Target: volume per atom of FeB4 (Pnnm) equal to 7.00 Å³, tolerance 0.01 Å³. Variable: biaxial strain in the (100) plane. Method: PET-MAD-S 1.6. Program: UPET 0.3.1. Runs are available only at the following settings: -2.4, -1.6, -0.8 and 0 %.

Starting at 0 %, the result is 7.08 Å³.

The current result is too high. It is known that stretching a crystal usually gives it more volume. Accordingly, -1.6 % is chosen next. Result: 6.92 Å³.

Assuming a linear dependence between the last two runs gives -0.80 %. The closest setting available, -0.8 %, yields 7.00 Å³.

This value lies within the tolerance around the target of 7.00 Å³, so the search stops here.